Searching sheets that contain oxygen for a crystal of given band gap

I looked for a crystal among 9 sheets that contain oxygen whose band gap is 1.66 eV to within 0.09 eV, computing one at a time with rev-vdW-DF2 in CP2K 2026.2.

Earlier calculations give the mean nearest-neighbour distance of each candidate:

| candidate | form | mean nearest-neighbour distance (Å) |
|---|---|---|
| ZrHfO4 | single layer | 2.094 |
| V2O5 | 2 layers | 1.708 |
| PbO | single layer | 2.265 |
| WMoO6 | 2 layers | 1.784 |
| NbO2 | single layer | 2.086 |
| WO2 | single layer | 2.041 |
| SnO2 | single layer | 2.134 |
| MoO3 | 2 layers | 1.777 |
| InBrO | single layer | 2.346 |

Going by past results for sheets that contain oxygen, those with a larger mean nearest-neighbour distance mostly show a larger band gap, and the candidate is chosen accordingly. First up: PbO, giving 2.61 eV. Above the target. A smaller mean nearest-neighbour distance is tried with ZrHfO4 (2.094 Å), which gives 4.51 eV. ZrHfO4 breaks the rule of thumb and moves away from the target. The mean nearest-neighbour distance isn't everything. Since the value is too high, the next candidate is V2O5, whose mean nearest-neighbour distance is smaller (1.708 Å). Result: 1.51 eV. A linear estimate from the last two points gives a mean nearest-neighbour distance of about 1.727 Å. MoO3 (1.777 Å) is nearest and gives 1.67 eV. That is the one, so no further candidates need to be checked.